Selecting from crystals that contain calcium by band gap

This entry identifies which of 12 crystals that contain calcium has a band gap of 2.4 eV, within 0.2 eV. It calculates the band gap for one candidate at a time with r2SCAN in the unnamed code. Earlier calculations give the formation energy of each candidate, as the following table lists.

| candidate | formation energy (eV/atom) |
|---|---|
| CaZr2PbO6 (Pmm2) | -3.088 |
| CaLa2MnO6 (R-3) | -3.181 |
| SrCa2F6 (P-3m1) | -4.231 |
| SrCaTi2O6 (Cmmm) | -3.429 |
| Ba2CaWO6 (I4/m) | -3.074 |
| CaPdBN (P4/nmm) | -1.044 |
| Ca2Sc2O5 (Ima2) | -3.494 |
| SrCaNb2O6 (Fm-3m) | -3.032 |
| CaLaTi2O6 (Fm-3m) | -3.466 |
| Ca2MgTe3 (Cc) | -1.435 |
| Ba2Sr2CaO5 (Cm) | -2.877 |
| Ca4Bi2PN (Amm2) | -0.890 |

In earlier results for crystals that contain calcium, the band gap is mostly smaller when the formation energy is higher. The candidates are chosen with this in mind.

A calculation for SrCaNb2O6, the first candidate, gives a band gap of 0.0 eV. The result falls short of the target. The search moves to a lower formation energy and takes SrCa2F6 (-4.231 eV/atom), which gives 7.7 eV. A linear estimate from the last two results places the target near a formation energy of -3.406 eV/atom. The closest candidate left is SrCaTi2O6, at -3.429 eV/atom, which yields 2.3 eV. This matches the target of 2.4 eV, and the search ends after three runs.